Task: among 10 crystals of three elements, find one with a bulk modulus of 193 GPa (tolerance 5 GPa). Method: SevenNet-l3i5+D3(BJ), in SevenNet, one candidate per run.

The table lists the volume per atom of each candidate as obtained in earlier calculations.

```
candidate   structure  volume per atom (Å³)
Ga2InN3        P6_3mc                 12.88
Sn3SeS5          P3m1                 23.17
GdY2N3          P-3m1                 14.73
Na2GeO2    P2_12_12_1                 14.58
Sb2Te2S           R3m                 28.05
ScAlO3            R3c                  9.83
Na3ZrF8          Cmcm                 15.64
AlB5As6         P-6m2                 18.71
Sb4Te3Se3        C2/m                 28.75
Ga4Se3S          P3m1                 23.86
```

Among crystals of three elements, a larger volume per atom has mostly gone with a lower bulk modulus in earlier results. The choice of candidate follows this trend.

Run 1, Na2GeO2: 41 GPa. The result falls short of the target. Next: ScAlO3, whose volume per atom is smaller (9.83 Å³). Result: 194 GPa. The target is 193 GPa, and this crystal meets it. Total: two runs.